Screening crystals of space group P-62m for a specified elastic constant C11

This experiment searches 13 crystals of space group P-62m for an elastic constant C11 of 164.62 GPa, with a tolerance of 9.00 GPa. The elastic constant C11 of each candidate is obtained separately with SevenNet-l3i5 in SevenNet.

The table below lists the mean nearest-neighbour distance of each candidate, taken from earlier calculations.

```
candidate    mean nearest-neighbour distance (Å)
Zr3Al3PdRh2                                2.707
Mg6Si2B                                    2.614
Mg4AsBr5                                   2.623
Zr6NiGe2                                   2.773
Ta3Co3SiGe2                                2.460
Mg4AsCl5                                   2.533
Ti3Co3Si2Ge                                2.411
Zr3Cu3PdSi2                                2.526
FeRhSi                                     2.436
ZrHfFe2Si2                                 2.500
ZrCoP                                      2.466
Mg4AsI5                                    2.730
ZrZnP                                      2.611
```

Within crystals of space group P-62m, the mean nearest-neighbour distance and the elastic constant C11 have so far tended to move in opposite directions, those with a larger mean nearest-neighbour distance mostly having a lower elastic constant C11. This informs the selection.

1. Candidate 1: Mg4AsBr5. Result: 37.55 GPa.
2. This is too low, so a crystal with a smaller mean nearest-neighbour distance is taken next: FeRhSi, with 2.436 Å. It gives 252.70 GPa.
3. Above target. Next: Mg4AsCl5, larger mean nearest-neighbour distance (2.533 Å). Result: 49.39 GPa.
4. Estimate (straight line through the last two results): mean nearest-neighbour distance about 2.478 Å. Nearest remaining: ZrCoP (2.466 Å). Result: 207.04 GPa.
5. A straight line through the last two results puts the target at a mean nearest-neighbour distance of about 2.484 Å. Of the remaining candidates, ZrHfFe2Si2 (2.500 Å) comes nearest, and it gives 237.85 GPa.
6. The outcome for ZrHfFe2Si2 runs counter to the expected tendency. Clearly more than the mean nearest-neighbour distance matters here. The search is continued. Since the value lies above the target, Zr3Cu3PdSi2 is chosen for its larger mean nearest-neighbour distance of 2.526 Å. Its result is 168.85 GPa.

This crystal meets the target of 164.62 GPa, which concludes the search after six runs.